# Looking through crystals that contain gallium for a target mean nearest-neighbour distance

You wanted to know which of the 13 crystals that contain gallium has a mean nearest-neighbour distance of 2.364 Å, within 0.030 Å. Since the mean nearest-neighbour distance has to be calculated for one candidate at a time, I ran them one after another with PBE+D3(BJ) in SIESTA 5.4.2. I started from the known mean atomic mass of each candidate, listed in the table below.

```json
[
  {"candidate": "AlGaO3", "structure": "R32", "mean atomic mass (u)": 28.9},
  {"candidate": "AlGa7SbP7", "structure": "Cm", "mean atomic mass (u)": 53.4},
  {"candidate": "Ga3InTe4", "structure": "P3m1", "mean atomic mass (u)": 104.3},
  {"candidate": "Zn3GaBN4", "structure": "Cc", "mean atomic mass (u)": 37.0},
  {"candidate": "Ga4BAs5", "structure": "R3m", "mean atomic mass (u)": 66.4},
  {"candidate": "AlGa4As5", "structure": "R3m", "mean atomic mass (u)": 68.0},
  {"candidate": "LuAl2GaO6", "structure": "C2/m", "mean atomic mass (u)": 39.5},
  {"candidate": "Ga3As2N", "structure": "I-4m2", "mean atomic mass (u)": 62.2},
  {"candidate": "GaAgCl4", "structure": "C2/m", "mean atomic mass (u)": 53.2},
  {"candidate": "Al3Ga3Sb4As2", "structure": "Cm", "mean atomic mass (u)": 77.2},
  {"candidate": "ZnGa2Se4", "structure": "I-4", "mean atomic mass (u)": 74.4},
  {"candidate": "GaInAs2", "structure": "R3m", "mean atomic mass (u)": 83.6},
  {"candidate": "GaAs", "structure": "wurtzite", "mean atomic mass (u)": 72.3}
]
```

Earlier results for crystals that contain gallium show that those with a higher mean atomic mass mostly have a larger mean nearest-neighbour distance, and I used this to guide the choice. For Zn3GaBN4, the first one I calculated, the result was 1.772 Å. To bring the value up, the next candidate needed a higher mean atomic mass, so I took Al3Ga3Sb4As2 (77.2 u), which gave 2.557 Å. A linear estimate from the last two results gives a mean atomic mass of roughly 67.3 u, so I took AlGa4As5, the nearest of those left at 68.0 u, and got 2.476 Å. From a straight line through the last two results I estimated a mean atomic mass of about 55.3 u, and AlGa7SbP7, at 53.4 u, was the closest one still untried. Its result was 2.386 Å. This is therefore the crystal the search was meant to find, reached after four runs.